Finding a target transverse speed of sound among crystals that contain selenium

Among 15 crystals that contain selenium, one with a transverse speed of sound of 1.93 km/s (tolerance 0.05 km/s) is wanted. Candidates are calculated singly with r2SCAN+D3(BJ) in VASP 6.6.1.

The candidates and their known mean atomic masses are listed here.

```
candidate    structure  mean atomic mass (u)
PdTeSe            P3m1                 104.3
Sr4Se3S          Pm-3m                  77.4
CdSe         rock salt                  95.7
Sb2TeSe2          C2/m                 105.8
Ga2SeS              Cm                  62.6
Cd4Te3Se          Pmm2                 113.9
RuSe2             Pa-3                  86.3
CdSe         NiAs type                  95.7
CdSe       zinc blende                  95.7
ZrSe2           P2_1/c                  83.1
TiSe2             Pa-3                  68.6
TeSe                C2                 103.3
Mg4Te3Se          Pmm2                  69.9
CdSe          wurtzite                  95.7
Cd2SeS           P-4m2                  84.0
```

In earlier results for crystals that contain selenium, the transverse speed of sound is mostly lower where the mean atomic mass is higher. The search relies on this within these crystals.

For CdSe (NiAs type), the first candidate, the calculated transverse speed of sound is 1.51 km/s. Too low. The next candidate, Cd2SeS, has a lower mean atomic mass of 84.0 u and gives 1.73 km/s. Joining the last two results by a straight line gives a mean atomic mass of about 73.4 u. Mg4Te3Se, with 69.9 u, is nearest among those left and yields 1.97 km/s. With this result, the sought crystal is found and the search is complete.